Searching films with (110) faces for a given ionisation energy

In this exercise we search among 11 films with (110) faces for one whose ionisation energy is 7.34 eV within 0.20 eV. Each candidate is calculated in turn with HSE06@PBE in GPAW. The crystal structures used here had been relaxed beforehand with another method, PBEsol.

We start from what earlier calculations have already established, namely the band gap of each candidate, given in the table that follows.

| candidate | crystal structure | film | band gap (eV) |
|---|---|---|---|
| Pb2SeS(110) | P4/mmm | 6.0 Å | 1.80 |
| Si3Ge(110) | Pmn2_1 | 10.4 Å, H-capped | 1.95 |
| RbCl(110) | CsCl type | 11.0 Å | 5.54 |
| ZnSnP2(110) | I-42d | 8.0 Å | 1.32 |
| HfSiO4(110) | I4_1/amd | 4.7 Å | 5.79 |
| GaInP2(110) | I-42d | 6.0 Å | 1.17 |
| TaGaO4(110) | I4_1/amd | 4.5 Å | 4.20 |
| SrSe(110) | rock salt | 15.4 Å | 2.75 |
| GeS2(110) | I-42d | 5.9 Å | 3.08 |
| MgS(110) | rock salt | 7.3 Å | 2.85 |
| GaP(110) | zinc blende | 3.8 Å | 2.56 |

Earlier results for films with (110) faces show that those with a larger band gap mostly have a higher ionisation energy, and we use this to guide the choice among the candidates.

We start with MgS(110), for which the calculation gives 5.93 eV. Since the result is too low, we choose GeS2(110), whose band gap of 3.08 eV is larger. The calculation gives 7.35 eV. This crystal is therefore the one we were looking for.